Screening of crystals that contain gallium for band gap

Which of 10 crystals that contain gallium has a band gap of 0.662 eV, within 0.030 eV? The band gap is calculated for one candidate at a time with rev-vdW-DF2 in VASP. For each candidate, the formation energy from earlier calculations is as follows.

| candidate | structure | formation energy (eV/atom) |
|---|---|---|
| YGa2B3As6 | P3m1 | 0.08 |
| GaIn3S4 | Cm | -0.61 |
| Ga6Te7Se2 | C2/m | -0.23 |
| GaB3N4 | Imm2 | -0.69 |
| Ga8Te2Se3S3 | Cm | -0.54 |
| AlGa3B2N6 | P3m1 | -0.16 |
| GaIn3Se2S2 | R3m | -0.54 |
| GaBP2 | Aem2 | 0.09 |
| Ga3B3As2N4 | P3m1 | 0.20 |
| GaP | P-6m2 | 0.04 |

Candidates are selected according to a trend among crystals that contain gallium: earlier results show that a higher formation energy mostly goes with a smaller band gap.

The first candidate, Ga6Te7Se2, gives a band gap of 0.000 eV.

Since the value is too low, GaB3N4 follows, with its lower formation energy of -0.69 eV/atom. The result is 1.471 eV.

Too high, so the search turns to a higher formation energy, choosing Ga8Te2Se3S3 (-0.54 eV/atom), which gives 0.690 eV.

It is thus the crystal sought, found after three runs.